The aim is to find the biaxial strain in the (001) plane at which CsRb3Se6 (Cm) has a minimum direct gap of 0.775 eV, to within 0.005 eV. Calculations were carried out with PBEsol in GPAW. Only the following settings can be computed: -4.5, -3, -1.5 and 0 %.

Starting at 0 %, the calculation returns 0.887 eV. The value from the first run, taken at an end of the range, was too high. Since the search cannot go further in that direction, it proceeds to −1.5 %, where the value is 0.862 eV.

Moving in the same direction, the search continues at −4.5 %, as the previous step fell short. The result is 0.778 eV. This value meets the target within the tolerance, and the search is therefore complete.